The minimum direct gap across crystals that contain carbon: a search for one value

Using HSE06 in PySCF, we calculate the minimum direct gap of 13 crystals that contain carbon one at a time until one reaches 2.558 eV, within 0.200 eV. PBE supplies the relaxed structures on which these calculations rest. For each candidate, the table gives the known mean atomic mass.

| candidate | structure | mean atomic mass (u) |
|---|---|---|
| SiC | Imm2 | 20 |
| SiSnC2 | P-4m2 | 43 |
| TiC | zinc blende | 30 |
| ZrC | zinc blende | 52 |
| SiC7 | P-43m | 14 |
| SiC | zinc blende | 20 |
| SiC | wurtzite | 20 |
| Al2CS | P3m1 | 25 |
| In2CS | P3m1 | 68 |
| LiBC | P6_3/mmc | 10 |
| Si7C | P-4m2 | 26 |
| LiGaC | P6_3/mmc | 30 |
| LiAlC | P6_3/mmc | 15 |

Among crystals that contain carbon, a higher mean atomic mass mostly goes with a smaller minimum direct gap, according to earlier results. This guides our next pick. Our first choice, LiAlC, yields 2.894 eV. The value is too high. Next comes SiC (zinc blende), whose mean atomic mass of 20 u is higher, and it gives 5.835 eV. The value for SiC (zinc blende) departs from the target, against expectation. We keep in mind that the mean atomic mass is only a guide, and go on. We need a lower value, so we choose ZrC, with a higher mean atomic mass of 52 u. Its result is 0.949 eV. A linear estimate from the last two results points to a mean atomic mass of about 41 u. We take SiSnC2, at 43 u the closest remaining candidate, and obtain 2.730 eV. The result lies within the tolerance of the target, which makes this the crystal we seek.